Control of the lattice parameter b of LiNb2AlO6 (Pmm2) by the pressure

For LiNb2AlO6 (Pmm2), we search for the pressure that gives a lattice parameter b of 9.5740 Å, within 0.0200 Å, using MACE-MPA-0 as implemented in MACE 0.3.16. We compute this quantity only at 0, 2, 4, 6 and 8 GPa.

We start at 0 GPa and obtain 9.7418 Å. So far the value is too high. The known trend that pressure usually shortens the lattice parameters points toward 2 GPa, and the run there produces 9.6620 Å. Drawing a straight line through the two latest results places the target at about 4.2 GPa. At the nearest setting, 4 GPa, we find 9.5695 Å. With this value inside the tolerance around the target of 9.5740 Å, the search concludes.